For GaFe3 (P6_3/mmc) I wanted the biaxial strain in the (0001) plane at which the Sommerfeld coefficient reaches 20.4 mJ/(K²·mol of atoms), within 0.4 mJ/(K²·mol of atoms). I searched for it with PBEsol+DMFT calculations in w2dynamics. The structures used here had already been relaxed with PBEsol. The DMFT results are for the paramagnetic state at 600 K. Runs can be done at -1.5, 0, +1.5 and +3 % and at no other setting.

My first run was at +3 %. It gave 26.2 mJ/(K²·mol of atoms). The first run, made at the limit of the available settings, produced a value that was too high. All remaining candidates therefore lay on one side of it, and of these I took 0 %, which gave 20.6 mJ/(K²·mol of atoms). Since this lies within the tolerance, no further runs were needed. The search took two runs in total.